We seek the pressure for which the calculated mean nearest-neighbour distance of Cu3Pt (Cu3Au type) equals 2.603 Å within 0.003 Å. All runs use MEAM in LAMMPS. The admissible settings are 0, 3, 6, 9 and 12 GPa, and no values between them are computed.

A first calculation at 0 GPa gives 2.620 Å. The current value is too high, and pressure usually brings the atoms closer together. Accordingly, 6 GPa is chosen next. It gives 2.590 Å. A straight line through the last two runs reaches the target at about 3.4 GPa. The nearest available setting is 3 GPa, which gives 2.604 Å. This is within the tolerance, so the search ends.